A target transverse speed of sound among crystals of space group P-6m2

Task: among 10 crystals of space group P-6m2, find one whose transverse speed of sound is 3.90 km/s, within 0.09 km/s. The transverse speed of sound comes from MACE-MPA-0 calculations in MACE 0.3.16, done one at a time. The table below gives the mean atomic mass of each candidate, known in advance.

| candidate | mean atomic mass (u) |
|---|---|
| Nb4VC2N3 | 49 |
| ZrHfCN | 74 |
| TiNb4C2N3 | 49 |
| Zn3Pt | 98 |
| GaNi3Bi | 91 |
| MnCoRh6 | 91 |
| NiPtRh6 | 109 |
| Na2CdSnO4 | 43 |
| MgScAu6 | 156 |
| NbCo6W | 79 |

Previous results for crystals of space group P-6m2 suggest a link: a higher mean atomic mass mostly comes with a lower transverse speed of sound. The choice of candidates follows this.

1. First comes MnCoRh6, with a transverse speed of sound of 3.00 km/s.
2. Since the value is too low, TiNb4C2N3 is chosen next for its lower mean atomic mass, 49 u. It gives 3.95 km/s.

This crystal meets the target, which ends the search after two runs.